Among 12 crystals of four elements, I looked for one with an effective electron mass of 0.51 mₑ, within 0.06 mₑ. I calculated the effective electron mass with PBEsol in GPAW 26.7.0, one candidate at a time. For reference, this table shows the band gap of each candidate from earlier calculations.

```
candidate           band gap (eV)
NaAgB2S4 (I422)             1.445
Mg2ZnHg2Te5 (Cm)            0.726
ZnCdHg2S4 (P3m1)            0.303
Mg2ZnCdTe4 (P-4m2)          1.472
Sc2Al3InN6 (Cm)             1.676
Ba2SrTi3O9 (Pm)             1.988
MgZn5Te3Se3 (P3m1)          0.689
Al3In2BN6 (P1)              2.286
Sr2ScTaO6 (Fm-3m)           3.133
LaV2InO8 (I-4m2)            2.337
Ta2SbAsO8 (P1)              2.344
ZrCdAu6Se6 (R3)             0.433
```

Among crystals of four elements, the earlier calculations mostly pair a larger band gap with a larger effective electron mass. I applied this rule only to crystals of four elements when choosing the next candidate.

I started with Ta2SbAsO8, whose effective electron mass came out as 1.49 mₑ.

Too high. I picked Mg2ZnHg2Te5 next, with a smaller band gap of 0.726 eV, and obtained 0.08 mₑ.

The last two results place the target at a band gap of about 1.219 eV on a straight line. Nearest among the remaining crystals is NaAgB2S4 (1.445 eV), which gave 0.25 mₑ.

Following a straight line through the last two results leads to a band gap of about 2.545 eV. I ran LaV2InO8, the nearest remaining candidate at 2.337 eV, and obtained 1.59 mₑ.

A straight line through the last two results puts the target at a band gap of about 1.618 eV. Of the candidates left, Sc2Al3InN6 comes nearest with 1.676 eV, and it gave 0.56 mₑ.

That matches the target of 0.51 mₑ within the tolerance, which makes this crystal the one sought. The search took five runs.